Question: at which biaxial strain in the (11-20) plane does the maximum zone-centre phonon frequency without LO shift of TiAl (WC type) reach 328 cm⁻¹, within 2 cm⁻¹? Calculations with PBE in VASP 6.6.1 answer it. Runs are available only at -1.6, -0.8, 0, +0.8 and +1.6 %.

At 0 %, the first run gives 336 cm⁻¹. The value is above the target. With one run the direction is not known, so the second run is at −1.6 %. Result: 350 cm⁻¹.

A linear estimate from the last two runs puts the target at about +0.91 %. The next run is at +0.8 %, the nearest setting. Result: 328 cm⁻¹. This meets the target of 328 cm⁻¹. No further runs.

All runs are listed below in the order in which they were made.

```json
[
  {"strain (%)": 0, "max. phonon at Γ, no LO shift (cm⁻¹)": 336},
  {"strain (%)": -1.6, "max. phonon at Γ, no LO shift (cm⁻¹)": 350},
  {"strain (%)": 0.8, "max. phonon at Γ, no LO shift (cm⁻¹)": 328}
]
```